The question addressed here is which of 13 crystals that contain molybdenum reaches a volume per atom of 19.49 Å³, allowing a deviation of 0.20 Å³. Candidates were calculated singly with PBE+D3(BJ) in GPAW. The table below lists the mean atomic mass of each candidate, which is already known.

```
candidate          mean atomic mass (u)
TaWMo2Se8 (Pmm2)                  99.04
Mo4Se5S3 (P3m1)                   72.90
TiMoTeS3 (P3m1)                   61.27
Mo2TeS3 (P3m1)                    69.28
VWMo2Se8 (P-6m2)                  88.20
Mo4TeSe7 (Pm)                     88.68
WMoTe2Se2 (P-6m2)                115.49
ZrMoS4 (P-6m2)                    52.57
VMoTe2S2 (P-6m2)                  77.70
W3MoTe2Se6 (P3m1)                114.71
W3MoSe12 (P4)                     99.70
NbWMo2S8 (Cm)                     60.43
V2Mo2SeS7 (P3m1)                  49.76
```

Among crystals that contain molybdenum, a higher mean atomic mass has in earlier results mostly gone together with a larger volume per atom, and the search makes use of this.

A first calculation on Mo4TeSe7 yields 20.23 Å³. The value lies above the target. VMoTe2S2, whose mean atomic mass is lower at 77.70 u, is therefore calculated next and gives 19.62 Å³. Since the value is within the tolerance, this crystal is identified as the one sought, and no further candidates need to be examined.